# Searching crystals that contain gallium for a target elastic constant C11

This search targets an elastic constant C11 of 324 GPa (within 10 GPa) among 14 crystals that contain gallium. I calculate candidates one by one with WC in SIESTA 5.4.2.

I start from the formation energy values of the candidates, known from earlier calculations and collected in the following table.

\begin{tabular}{lr}
\hline
candidate & formation energy (eV/atom) \\
\hline
GaCuSe2 (I-42d) & -0.4104 \\
GaAs (zinc blende) & -0.3283 \\
Al2GaInSe6 (R3) & -0.6702 \\
Ga2SbAs (P3m1) & -0.1902 \\
CaGaCuP2 (I-4m2) & -0.5283 \\
GaAlSb2 (P3m1) & -0.1218 \\
GaSb (wurtzite) & -0.1132 \\
Y2GaN3 (I4/mmm) & -1.4117 \\
Ga3CuP2Te2 (P-4m2) & -0.2371 \\
SrGaCuP2 (I-4m2) & -0.6019 \\
Sc2GaN3 (I4/mmm) & -1.6588 \\
GaAgTe2 (I-42d) & -0.1551 \\
Ga3CuP2Se2 (P-4m2) & -0.3944 \\
AlGaBi2 (P3m1) & 0.0881 \\
\hline
\end{tabular}

Among crystals that contain gallium, a higher formation energy has mostly gone with a lower elastic constant C11 in earlier results, and I rely on this to choose among the candidates.

For the first candidate, GaAlSb2, the calculation gives 96 GPa. With the result below the target, I move to Sc2GaN3, whose formation energy of −1.6588 eV/atom is lower. The calculation gives 417 GPa. A straight line through the last two results puts the target at a formation energy of about −1.2135 eV/atom. Of the remaining candidates, Y2GaN3 (−1.4117 eV/atom) comes closest and gives 306 GPa. I stopped the search once no untried candidate remained with formation energy between −1.6588 eV/atom and −1.4117 eV/atom, the range implied by my results and by the search rule. In total I made three runs. The closest I came was Y2GaN3's 306 GPa.